# Finding a crystal with a target bulk modulus among crystals that contain antimony

Using MACE with MACE-MPA-0, we calculate the bulk modulus of 12 crystals that contain antimony one by one until one comes to 167.29 GPa, within 4.00 GPa. The table lists the mean nearest-neighbour distance for each candidate, taken from earlier calculations.

```
candidate           mean nearest-neighbour distance (Å)
Ga4SbAsP2 (Cm)                                    2.429
InAuSb2 (P-4m2)                                   2.729
Li12BiSb3 (Pm-3m)                                 2.842
AlSbAsN (P3m1)                                    2.164
Na2NbSbO6 (P4/mmm)                                2.152
SnSbO4 (I-4m2)                                    2.109
In6Sb2As2PN (P1)                                  2.484
AlInSbP (Pmm2)                                    2.529
Al3Sb2As (Cmcm)                                   2.713
In3SbAs2 (I-4m2)                                  2.724
SrCaCd4Sb4 (C2/m)                                 2.988
In3SbAsP (Cm)                                     2.642
```

For crystals that contain antimony, earlier results link a larger mean nearest-neighbour distance to a lower bulk modulus in most cases. Candidates are picked with this in mind.

1. Starting with AlInSbP, we obtain 60.14 GPa.
2. The value is short of the target, so we pick Na2NbSbO6, whose mean nearest-neighbour distance is smaller at 2.152 Å. The calculation gives 164.70 GPa.

The result is close enough to 167.29 GPa, and this crystal completes the search.